### Finding the strain along [11-20] under uniaxial stress that gives BN (R3m) a target volume per atom

We look for the strain along [11-20] under uniaxial stress at which BN (R3m) has a volume per atom of 8.88 Å³, within 0.01 Å³, and run r2SCAN+rVV10 calculations in VASP to find it. A run is possible at -2, -1, 0, +1 and +2 %, and at no setting in between or beyond.

The search begins at 0 %, which gives 8.75 Å³.

The current value is too low, and stretching a crystal usually gives it more volume. The search therefore continues with +2 %, where it finds 8.88 Å³. This value falls within the tolerance of the target, so the search ends here after two runs.